For MnFe2O4 (spinel), which strain along [100] under uniaxial stress gives a mean nearest-neighbour distance of 2.0073 Å, within 0.0010 Å? We answer this with calculations in LAMMPS, using rigid-ion Morse. Only the settings -4.5, -3, -1.5 and 0 % are available for calculation.

We begin at 0 %, which gives 2.0107 Å. The current value is too high. It is known that stretching a crystal usually moves its atoms apart, so the appropriate next step is -3 %, for which the value is 1.9982 Å. The last two points, joined by a straight line, reach the target at about -0.8 %. The closest available setting, -1.5 %, gives 2.0044 Å. No available setting meets the tolerance. The neighbouring settings -1.5 % and 0 % give results on either side of 2.0073 Å, and the closest is -1.5 %, at 2.0044 Å. Interpolating linearly between them, the target would be reached at roughly -0.8 %.